The aim of this search is to find the biaxial strain in the (0001) plane at which the volume per atom of AlAg (R-3m) reaches 16.265 Å³, within 0.070 Å³. Each setting is checked by a calculation with PET-OMAD-S in UPET. The available settings are -1.2, 0, +1.2 and +2.4 %, and runs at any other setting are not possible.

At 0 %, the starting point, the result is 16.114 Å³.

The latest result is too low. The next setting is taken from the side indicated by the fact that stretching a crystal usually gives it more volume, so the search proceeds to +1.2 %, where the value is 16.448 Å³.

No available setting meets the tolerance. The target of 16.265 Å³ lies between the results of the neighbouring settings 0 % and +1.2 %, but both miss it by too much. Of the two, 0 % comes closest with 16.114 Å³, and linear interpolation places the target at roughly +0.5 %.